### Adjusting the biaxial strain in the (001) plane to set the volume per atom of Pt4Si3Ge (Cmc2_1)

At which biaxial strain in the (001) plane does the volume per atom of Pt4Si3Ge (Cmc2_1) reach 15.638 Å³, within 0.020 Å³? We answer this with a series of PBE calculations in CP2K 2026.2. Only the settings -1, -0.5, 0, +0.5 and +1 % were available for the calculations, and any answer must be drawn from them.

Starting at 0 %, the calculation returns 15.800 Å³.
The value so far was too high. Because stretching a crystal usually gives it more volume, the next run used −0.5 %, which gave 15.721 Å³.
A linear estimate from the last two runs points to about −1.03 %, so we run at −1 %, the closest available setting, and obtain 15.648 Å³.
The value is therefore acceptable, and the search concludes after three runs in total.